We look for the biaxial strain in the (0001) plane at which SrAl2Si2 (P-3m1) has a volume per atom of 23.38 Å³. A deviation of up to 0.09 Å³ is accepted. Each run is a PET-MAD-S 1.6 calculation with UPET. Runs can be done at -3, -1.5, 0, +1.5 and +3 % and nowhere else. Any answer has to come from one of these settings.

At -1.5 %, the first calculation gives 22.27 Å³.

The search stands at a value that is too low. It is known that stretching a crystal usually gives it more volume. Following that, the next setting is +1.5 %. It gives 23.19 Å³.

The last change helped but did not reach the target. We go further, to +3 %, and get 23.65 Å³.

No setting reaches the target of 23.38 Å³. The results for +1.5 % and +3 % lie on either side of it. Neither is within the tolerance. The closest is +1.5 %, with 23.19 Å³. A straight line between the two results reaches the target at about +2.1 %.